A search among crystals of space group P3m1 for a given transverse speed of sound: progress report

Which of the 14 crystals of space group P3m1 reaches a transverse speed of sound of 3.755 km/s, within 0.090 km/s? We answer this by calculating candidates one at a time with PET-OMat-S in UPET 0.3.1.

Previous calculations supply the volume per atom of each candidate. They are summarised in the following table.

```json
[
  {"candidate": "MnFeCo9Pt", "volume per atom (Å³)": 11.552},
  {"candidate": "Al2InP3", "volume per atom (Å³)": 22.593},
  {"candidate": "Mn2TeS", "volume per atom (Å³)": 26.642},
  {"candidate": "Ta3NbC2", "volume per atom (Å³)": 14.035},
  {"candidate": "ZnGeN2", "volume per atom (Å³)": 11.959},
  {"candidate": "MgCd5Se4S2", "volume per atom (Å³)": 28.130},
  {"candidate": "ZnCdTe2", "volume per atom (Å³)": 32.886},
  {"candidate": "ZrHfCrN3", "volume per atom (Å³)": 10.802},
  {"candidate": "CoIrRuSi6", "volume per atom (Å³)": 14.598},
  {"candidate": "MgCdHgS3", "volume per atom (Å³)": 25.361},
  {"candidate": "AlCuAg2", "volume per atom (Å³)": 15.796},
  {"candidate": "InNi3AuBi", "volume per atom (Å³)": 16.035},
  {"candidate": "Zn2Be2SeS3", "volume per atom (Å³)": 18.118},
  {"candidate": "Ga8Sb7P", "volume per atom (Å³)": 28.769}
]
```

Among crystals of space group P3m1, a larger volume per atom has mostly gone together with a lower transverse speed of sound in earlier results. That trend helps decide which candidate to try next.

We started with Ta3NbC2, which gives 2.871 km/s. The result is below the target, which points to a crystal with a smaller volume per atom. Next is ZrHfCrN3 (10.802 Å³), giving 3.820 km/s. The result lies close enough to 3.755 km/s, which makes this crystal the one we wanted. The search ended after two runs.